For AlBiO3 (R3m), the pressure is sought at which the lattice parameter a equals 5.2745 Å, with a tolerance of 0.0040 Å. The values are obtained from calculations with PBEsol in VASP 6.6.1. The set of permitted settings comprises 0, 2.5, 5 and 7.5 GPa and nothing beyond these.

A first calculation is carried out at 0 GPa and returns 5.3553 Å. It is known that pressure usually shortens the lattice parameters. As the value at this stage is too high, the search proceeds to 2.5 GPa, which gives 5.3268 Å. A straight line fitted to the last two values meets the target at approximately 7.1 GPa. The run at 7.5 GPa, the setting closest to this estimate, returns 5.2764 Å. With this result the target of 5.2745 Å is met within the tolerance, and the search is complete.